At which biaxial strain in the (10-10) plane does the mean nearest-neighbour distance of LaYO3 (P3m1) reach 2.3340 Å, within 0.0009 Å? Calculations with MACE-MPA-0 in MACE answer this. Runs are available only at 0, +0.75, +1.5 and +2.25 %.

Starting at 0 % gives a value of 2.3431 Å. The starting setting lay at the limit of the range, and its value exceeded the target. All remaining candidates lay on one side of it. +1.5 % was tried next and gave 2.3338 Å.

The value is close enough to the target, so no further run is needed. The search took two runs. Interpolation between the results gives about +1.468 % for exactly 2.3340 Å.